Using PBEsol in GPAW, we will calculate the estimated Vickers hardness of 12 crystals that contain carbon one by one until we find one at 17.12 GPa, allowing a deviation of 0.70 GPa. Here is the mean nearest-neighbour distance of every candidate, taken from earlier calculations:

| candidate | mean nearest-neighbour distance (Å) |
|---|---|
| Ge5C3 (P-43m) | 2.09 |
| Si3GeC2 (Cc) | 1.98 |
| SiC (zinc blende) | 1.89 |
| Si3SnC4 (Pmm2) | 1.92 |
| Si6Ge5C (P31m) | 2.19 |
| SiC7 (P-43m) | 1.63 |
| Si7GeC8 (F-43m) | 1.89 |
| GeC (wurtzite) | 1.98 |
| Si4Ge3C (P-43m) | 2.15 |
| Ge7C (P3m1) | 2.29 |
| SiC (wurtzite) | 1.89 |
| Si7C (P-43m) | 2.12 |

Since earlier results for crystals that contain carbon show that a larger mean nearest-neighbour distance mostly comes with a lower estimated Vickers hardness, the mean nearest-neighbour distance gives us a hint about where to look.

To start, we calculate Si4Ge3C and obtain 9.53 GPa. This is too low, so a crystal with a smaller mean nearest-neighbour distance is taken next: Ge5C3, with 2.09 Å. It gives 14.46 GPa. That falls short, so the next candidate is Si3GeC2, with a smaller mean nearest-neighbour distance of 1.98 Å. Its result is 17.47 GPa. Here we have found the crystal we wanted, after three runs.